For SiGe (R-3m), the biaxial strain in the (0001) plane is varied until the maximum zone-centre phonon frequency without LO shift comes to 455 cm⁻¹ within 2 cm⁻¹, with each run calculated by PBE in CP2K 2026.2. At present, the calculations can be carried out at -2, -1, 0, +1 and +2 % only.

The search begins at 0 %, which gives 474 cm⁻¹. Since the value is too high and a single run gives no direction, +1 % is tried next, with a result of 462 cm⁻¹.

From the last two runs, a straight line puts the target at about +1.6 %. Closest to that is +2 %, with a result of 450 cm⁻¹. Neither +1 % nor +2 % is close enough, although these neighbouring settings give results on either side of 455 cm⁻¹. Of the two, +2 % is closer, at 450 cm⁻¹. A linear estimate between them reaches the target at roughly +1.6 %.